For Cd3HgSe2S2 (P3m1), the biaxial strain in the (0001) plane is varied until the volume per atom is within 0.04 Å³ of 27.94 Å³. All runs use SevenNet-l3i5+D3(BJ) in SevenNet. Runs exist for 0, +1, +2 and +3 % only. Other settings are not covered.

A first calculation at 0 % gives 27.21 Å³. +1 % is chosen next. The value so far is too low, and stretching a crystal usually gives it more volume. The run with +1 % gives 27.47 Å³.

A linear estimate based on the last two runs gives +2.8 %. The closest available setting is +3 %. It yields 27.96 Å³. This value meets the target within the tolerance, and the search is finished after three runs.